**ScAlCl6 (R-3): adjusting share of Cl replaced by Br to obtain a required formation energy**

For ScAlCl6 (R-3), the question is which share of Cl replaced by Br yields a formation energy of −1.461 eV/atom, within 0.010 eV/atom. The answer is sought through PBE calculations performed with VASP 6.6.1. Calculations are available only at the following settings: 0, 33.3, 66.7, 83.3 and 100 %.

A first calculation is made at 33.3 %, with the result −1.609 eV/atom. The first value lies below the target. To determine which way to proceed, a second calculation is made at 83.3 %, giving −1.439 eV/atom. Since the target falls between the values at 33.3 % and 83.3 %, the next run is made at 66.7 %, between them, and yields −1.494 eV/atom. Although the target of −1.461 eV/atom lies between the results for the neighbouring settings 66.7 % and 83.3 %, neither is within the tolerance. The closest result belongs to 83.3 %, namely −1.439 eV/atom. By linear interpolation, the target would be reached at approximately 77 %.